Which of these 9 crystals that contain germanium has a band gap of 2.68 eV, give or take 0.10 eV? One candidate at a time, PBEsol+D3(BJ) calculations in VASP answer that. Structures came from an earlier relaxation with PBEsol. Already known for every crystal is the mean atomic mass, given in the table below.

```json
[
  {"candidate": "GeS2", "structure": "I-42d", "mean atomic mass (u)": 45.58},
  {"candidate": "SiGe3Sn2", "structure": "Cm", "mean atomic mass (u)": 80.57},
  {"candidate": "Si3Ge3N8", "structure": "C2", "mean atomic mass (u)": 29.59},
  {"candidate": "SiGeO4", "structure": "P321", "mean atomic mass (u)": 27.45},
  {"candidate": "SiGe2Pb", "structure": "R3m", "mean atomic mass (u)": 95.14},
  {"candidate": "MgGa2GeN4", "structure": "I-4", "mean atomic mass (u)": 36.55},
  {"candidate": "MgGeN2", "structure": "Pna2_1", "mean atomic mass (u)": 31.24},
  {"candidate": "Si2GeN4", "structure": "P2_1/m", "mean atomic mass (u)": 26.40},
  {"candidate": "Ge3N4", "structure": "P6_3/m", "mean atomic mass (u)": 39.13}
]
```

Among crystals that contain germanium, a higher mean atomic mass mostly goes with a smaller band gap, at least in earlier results. That is a useful guide here.

1. I began with Ge3N4 and got a band gap of 1.95 eV.
2. Since the result is below the target, I picked Si2GeN4, with a lower mean atomic mass of 26.40 u, and got 3.64 eV.
3. From a linear estimate, the target should be near a mean atomic mass of 33.63 u. Among the remaining crystals, MgGeN2 (31.24 u) is closest and gives 2.74 eV.

MgGeN2 meets the target with 2.74 eV, after three runs.